### Target volume per atom of AlInSbP (P3m1): determination of the biaxial strain in the (10-10) plane

At which biaxial strain in the (10-10) plane does the volume per atom of AlInSbP (P3m1) reach 28.8 Å³, within 0.1 Å³? Calculations with PW91 in SIESTA 5.4.2 answer this. Runs can be performed at -1, 0, +1 and +2 % and at no other setting.

The search begins at 0 %, giving 28.4 Å³. So far the value is too low, and stretching a crystal usually gives it more volume. This points to +1 %, which gives 28.8 Å³. With 28.8 Å³ at +1 %, the target is reached after two runs.